From a set of 12 crystals of space group R-3c, a crystal with an elastic constant C12 of 461 GPa is sought, with a tolerance of 6 GPa. The elastic constant C12 is computed for one candidate at a time using SevenNet-l3i5 in SevenNet 0.13.0.

Values of the mean nearest-neighbour distance from earlier calculations are available for each candidate and are shown in the table below.

```
candidate  mean nearest-neighbour distance (Å)
LiBiO3                                    1.97
In2O3                                     2.16
Co2O3                                     1.93
CuPd2Sn3                                  2.67
CuBiO3                                    1.94
Ca4ZrO6                                   2.20
LiNbO3                                    2.01
Al2O3                                     1.87
LiTaO3                                    2.00
AlInO3                                    1.96
Ga2O3                                     1.95
Sr4ZrO6                                   2.30
```

Earlier results for crystals of space group R-3c show that those with a larger mean nearest-neighbour distance mostly have a lower elastic constant C12. This relation is used to guide the choice of candidates.

1. Starting with LiBiO3, the result obtained is 65 GPa.
2. As the result is too low, a candidate with a smaller mean nearest-neighbour distance is taken next. For Co2O3 (1.93 Å), the calculation gives 464 GPa.

This crystal is therefore the one sought, and the search ends after two runs.